### Finding the biaxial strain in the (001) plane that gives Cu3Ag (C2/m) a chosen density

The aim here is a density of 9.580 g/cm³ for Cu3Ag (C2/m), to within 0.010 g/cm³, by adjusting the biaxial strain in the (001) plane. Each trial is a calculation with PET-MAD-S 1.6 in UPET. Only the following settings can be computed: -1.2, 0, +1.2 and +2.4 %.

We begin at +2.4 %, which gives 9.380 g/cm³. With the current result too low, physics offers a clear hint: stretching a crystal usually lowers its density. Following that hint, the search moves to +1.2 %, which gives 9.434 g/cm³. A straight line through the last two runs reaches the target at about −2.0 %. The nearest available setting is −1.2 %, which gives 9.587 g/cm³. That result lies within the tolerance, and the search ends here, after three runs.